**A target formation energy among crystals of four elements**

There are 14 crystals of four elements to choose from. We want one whose formation energy is −0.7060 eV/atom, within 0.1000 eV/atom, and we calculate one candidate at a time with MACE-MPA-0 in MACE.

We start from values found in earlier calculations. The following table gives the mean nearest-neighbour distance for each candidate.

| candidate | mean nearest-neighbour distance (Å) |
|---|---|
| Fe3CoNi5Pt3 (Pmmm) | 2.55 |
| ZrHfNiP (P2_1/m) | 2.50 |
| ZrHfTi2O8 (I-4m2) | 1.87 |
| TaBi2PO8 (Cm) | 1.88 |
| ZnSnPb4Te6 (P-3m1) | 3.17 |
| Al4BiSbAs2 (R3m) | 2.54 |
| ZrHfTa2O8 (Pm) | 2.06 |
| Sc3AlInN5 (R3m) | 2.22 |
| Ca4B3SbO10 (Cm) | 1.67 |
| Cr4InCuS8 (F-43m) | 2.40 |
| HfTi3Si3Ge (Pm) | 2.51 |
| Ti4FeCuIr2 (R-3m) | 2.63 |
| SrAlGaTe4 (I222) | 2.79 |
| Si5SnPbC5 (P3m1) | 2.00 |

Earlier results for crystals of four elements show that those with a larger mean nearest-neighbour distance mostly have a higher formation energy. We use this to guide the choice.

The first candidate is Al4BiSbAs2, which gives −0.2127 eV/atom. We are above the target, so the next crystal should have a smaller mean nearest-neighbour distance. ZrHfNiP fits, with 2.50 Å, and gives −0.9839 eV/atom. Too low. To bring the value up, we move to a larger mean nearest-neighbour distance. The next candidate is HfTi3Si3Ge with 2.51 Å, and it gives −0.7177 eV/atom. That is close enough to −0.7060 eV/atom, and the search ends with this crystal.